Searching films with (110) faces for a given surface energy

The surface energy is to be 0.72 J/m², within 0.07 J/m², for one of 12 films with (110) faces. Candidates are calculated singly with MACE-MPA-0+D3(BJ), using MACE. The candidates and their mean nearest-neighbour distances, as found in earlier calculations, are given in the table.

```
candidate	crystal structure	film	mean nearest-neighbour distance (Å)
AlSb(110)	zinc blende	6.5 Å	2.641
GaP(110)	zinc blende	5.8 Å	2.326
BP(110)	zinc blende	9.6 Å	1.902
InP(110)	zinc blende	4.2 Å	2.500
InAs(110)	zinc blende	4.4 Å	2.608
Sc2Si2O7(110)	C2/m	10.2 Å	1.716
MgSiN2(110)	I-42d	9.8 Å	1.798
LaTaO4(110)	C2/m	7.7 Å	1.983
CsLi2Cl3(110)	Cmcm	14.6 Å	2.507
CaLi4N2(110)	I4_1/amd	6.6 Å	1.953
Mg3Zn2O5(110)	I4/mmm	4.2 Å	2.119
SiO2(110)	rutile	9.0 Å	1.750
```

Earlier results suggest that, for films with (110) faces, a larger mean nearest-neighbour distance usually comes with a lower surface energy, so we choose accordingly. Candidate 1 is CsLi2Cl3(110), with a surface energy of 0.23 J/m². The value is too low. Moving to a smaller mean nearest-neighbour distance, GaP(110) (2.326 Å) gives 1.01 J/m². A linear estimate from the last two results gives a mean nearest-neighbour distance of roughly 2.393 Å. The closest remaining candidate is InP(110), at 2.500 Å, which gives 0.68 J/m². The result agrees with the target of 0.72 J/m² within the tolerance, so this is the crystal sought.